Setting the density of Ga6In2Se5S3 (P3m1) by varying the strain along [11-20] under uniaxial stress

At which strain along [11-20] under uniaxial stress does the density of Ga6In2Se5S3 (P3m1) come to 4.849 g/cm³, within 0.004 g/cm³? This question is answered here with PBE+D3(BJ) calculations in VASP. Only the settings -1.6, -0.8, 0, +0.8 and +1.6 % were available for the runs.

I started with a run at 0 %, which gives 4.827 g/cm³. It is known that stretching a crystal usually lowers its density. As the current value was too low, this pointed towards -0.8 %, and that run returned 4.849 g/cm³. As this falls within the allowed deviation from 4.849 g/cm³, the search stopped here, having taken two runs in total.